The aim here is to find the biaxial strain in the (001) plane at which the minimum direct gap of ScAlGaN3 (I4mm) comes to 1.958 eV, within 0.005 eV. Each step is an HSE06 calculation run in VASP. Structural relaxation was carried out earlier with PBEsol and not repeated for these calculations. Since calculations could be done at -3, -2, -1 and 0 % only, the question must be answered among these values.

The first run, at 0 %, gives 1.977 eV. Too high at the outermost setting: the remaining candidates all lie on one side. Moving to -1 %, we obtain 1.957 eV. We stop here, since 1.957 eV at -1 % lies within the tolerance. This took two runs. For the record, interpolating between the runs gives about -0.95 % as the setting for exactly 1.958 eV.